### Setting the band gap of GaPO4 (P3_121) by adjusting the biaxial strain in the (0001) plane

Here I determine the biaxial strain in the (0001) plane at which GaPO4 (P3_121) reaches a band gap of 6.26 eV, within 0.01 eV, by calculation with HSE06@PBE in GPAW. Before these calculations, I relaxed the crystal structures with PBE. Only the following settings can be computed: -2, -1, 0, +1 and +2 %.

A first run at 0 % yields 6.31 eV. The value is above the target. To learn which direction lowers it, I run a second point at +1 % and get 6.26 eV. I am now within the tolerance of the target and stop after two runs.